Which of 17 crystals of space group P2_1/m has a bulk modulus of 247.82 GPa, within 9.00 GPa? We calculate the bulk modulus candidate by candidate with PET-OMAD-S in UPET 0.3.1.

We take the formation energy of each candidate from earlier calculations and collect it in the table below.

```
candidate,formation energy (eV/atom)
In6Te7,-0.255
Hf3CN2,-1.696
Ge2SnN4,-0.033
ZrTiSi2,-0.915
TiPtSi2,-0.637
In6Se7,-0.472
Si2CN4,-0.579
YSc2N3,-1.981
Pt2TeS,-0.291
ZrHfIn2,-0.161
Si2SnN4,-0.696
ScGaInN3,-0.658
PdSnTe2,-0.237
PdPtSi2,-0.690
Cu2AgSn,0.013
HfTa2C3,-0.843
Pt2SiGe,-0.625
```

Among crystals of space group P2_1/m, a higher formation energy has mostly gone together with a lower bulk modulus in earlier results, and the search makes use of this. We begin with In6Te7 and find 32.13 GPa. Since the result is too low, we go to a lower formation energy: Hf3CN2, at −1.696 eV/atom, gives 251.60 GPa. That is within the tolerance, so the search has found its crystal.